## Selection of a crystal with a given refractive index from crystals that contain fluorine

The question is which of 11 crystals that contain fluorine has a refractive index equal to 1.81 to within 0.01. Candidates are calculated one after another with PBE, using the unnamed code.

Earlier calculations give the following values of band gap for the candidates.

```
candidate         structure  band gap (eV)
CaClF                P4/nmm            5.7
RbTlSnF6               P3m1            4.9
TlAuSnF6               P3m1            1.7
BaClF                P4/nmm            5.4
ScF3              ReO3 type            6.1
CsF               rock salt            5.3
SrCa2F6              I4/mmm            6.9
RbZnF3     cubic perovskite            3.7
Li2SnF6               P-31m            5.1
AlF3                   R-3c            7.6
LiF               rock salt            8.8
```

For crystals that contain fluorine, earlier results indicate that band gap and refractive index mostly move in opposite directions: a larger band gap goes with a lower refractive index. This relation is used to select candidates. Candidate 1: CaClF. Calculated refractive index: 1.74. The value is too low. Li2SnF6, with its smaller band gap of 5.1 eV, is calculated next and yields 1.50. The result for Li2SnF6 moved away from the target, contrary to the rule of thumb. Band gap therefore does not determine the outcome alone. The search continues. Since the value falls short of the target, the search moves to a smaller band gap. TlAuSnF6, at 1.7 eV, gives 1.81. The search is complete: the crystal sought has been identified after three runs.